Here 10 crystals of three elements are searched for a transverse speed of sound of 3.47 km/s, within 0.10 km/s. PET-OMat-S runs in UPET 0.3.1 take them one after another.

Below, the mean nearest-neighbour distance of each candidate, taken from earlier calculations.

```
candidate          mean nearest-neighbour distance (Å)
K4CdAs2 (R-3m)                                  3.0289
HfTi6C7 (R-3m)                                  2.1878
TaNbP8 (P4/mmm)                                 2.3154
ZnGeN2 (R3m)                                    1.8925
Rb2SiF6 (Fm-3m)                                 2.0225
LaVN2 (P4/mmm)                                  2.3434
HfTiC2 (C2/m)                                   2.2177
Ga3In5Sb8 (I-4m2)                               2.7631
FeCoB2 (Amm2)                                   1.9685
SiGe2Pb (P-4m2)                                 2.5450
```

The choice rests on earlier results for crystals of three elements. There, the transverse speed of sound is mostly lower where the mean nearest-neighbour distance is larger. Starting with HfTi6C7 gives 5.10 km/s. Too high. A crystal with a larger mean nearest-neighbour distance comes next: SiGe2Pb, at 2.5450 Å. It gives 2.06 km/s. Joining the last two results by a straight line points to a mean nearest-neighbour distance of roughly 2.3793 Å. LaVN2 lies nearest with 2.3434 Å and yields 3.35 km/s. A straight line through the last two results puts the target at a mean nearest-neighbour distance of about 2.3246 Å. Closest among those left is TaNbP8 (2.3154 Å), which gives 3.45 km/s. Done in four runs: this crystal is the one that was looked for.